**Tuning the change in volume per atom of AlGa2BN4 (P3m1) by pressure**

AlGa2BN4 (P3m1), change in volume per atom. Want -1.787 %, within 0.100 %. Will scan pressure. PBEsol calculations in VASP 6.6.1. We can compute at 2, 4, 6 and 8 GPa and at no other settings.

Initial setting 2 GPa. Got -0.909 %.

The value from the first run was too high. That run was already at an end of the available settings. So the search moves to the one side left. Next is 4 GPa, with -1.781 %.

This meets the target of -1.787 %. Done after two runs.